Using PBEsol in VASP, we search for the biaxial strain in the (001) plane at which the density of Zr3TiO8 (I-42m) equals 5.57 g/cm³, give or take 0.01 g/cm³. Since calculations could be done at -0.8, 0, +0.8 and +1.6 % only, the question must be answered among these values.

At 0 %, the starting point, the result is 5.69 g/cm³. At present the result is too high. We know that stretching a crystal usually lowers its density, and this points towards +1.6 %. That setting gives 5.57 g/cm³. This is within the tolerance, so the search ends here.